Tuning Al3AsPN (P3m1) to a set uniaxial stress through the strain along [0001] under uniaxial stress

This entry searches for the strain along [0001] under uniaxial stress at which Al3AsPN (P3m1) has a uniaxial stress of -1.465 GPa, within 0.300 GPa. All runs use MACE-MPA-0 in MACE 0.3.16. Runs are available only at -1.5, -0.75, +0.75 and +1.5 %.

Run 1 at +1.5 % gives 2.493 GPa. So far the value is too high. The search moves to -0.75 % because more stretching needs more tensile stress. Result: -1.274 GPa. This is within the tolerance. The search ends.